Our target is a Fermi velocity of 8.73 ×10⁵ m/s, within 0.20 ×10⁵ m/s, among 10 crystals of space group R3m. Candidates are calculated one at a time with PW91 in VASP 6.6.1. The following table collects the volume per atom for each candidate, as obtained in earlier calculations.

```
candidate  volume per atom (Å³)
NbVBC                     10.71
Li2Au                     17.51
WMoSi                     15.24
Li2Zn                     16.76
WMoGe                     16.22
Li2Pd                     15.79
WMoC                      12.54
Li2Cu                     14.41
VWCN                       9.95
Li2Ag                     17.57
```

Earlier work on crystals of space group R3m shows that their volume per atom and Fermi velocity mostly rise together: a larger volume per atom tends to mean a higher Fermi velocity. This informs our choice.

For WMoC, the first candidate, we obtain 5.64 ×10⁵ m/s.

Being below the target, this calls for a candidate with a larger volume per atom. WMoGe, at 16.22 Å³, gives 3.56 ×10⁵ m/s.

Contrary to the rule of thumb, WMoGe takes us further from the target. The volume per atom evidently does not decide everything, and the search goes on. To bring the result up, we pick a crystal with a larger volume per atom, namely Li2Ag (17.57 Å³), and obtain 8.77 ×10⁵ m/s.

That result lies within the tolerance, which makes this crystal the one sought. The search took three runs in total.